### Searching among crystals of space group R3m that contain tellurium for a given density of states near the Fermi level

Which of 14 crystals of space group R3m that contain tellurium reaches a density of states near the Fermi level of 0.490 states/eV per atom, within 0.030 states/eV per atom? To answer this, the density of states near the Fermi level is calculated with rev-vdW-DF2 in VASP 6.6.1, one candidate after another. The table below gives the volume per atom of the candidates, taken from earlier calculations.

```
candidate    volume per atom (Å³)
ScGe2BiTe5                 30.305
In2PbTe2S2                 27.876
In3BiTe4Se2                29.908
ReTe2                      26.014
BeGeTeC                    16.751
HgSnTeSe                   27.594
TiBeTeC                    15.439
TiCdNiTe4                  24.698
NiPt3Te4                   22.347
NbTe2                      26.483
In2GeTe3S                  27.790
ZnSnTeSe                   27.723
GaSbTe2Se                  28.115
VSnBiTe4                   30.148
```

Previous results for crystals of space group R3m that contain tellurium suggest an opposing trend: where the volume per atom is larger, the density of states near the Fermi level is mostly lower, and the search draws on this.

1. The first candidate is In2GeTe3S, and its density of states near the Fermi level is calculated to be 0.239 states/eV per atom.
2. With the value too low, the next choice is NiPt3Te4, which has a smaller volume per atom of 22.347 Å³ and gives 0.489 states/eV per atom.

This crystal is therefore the one that was sought, and the search ends here.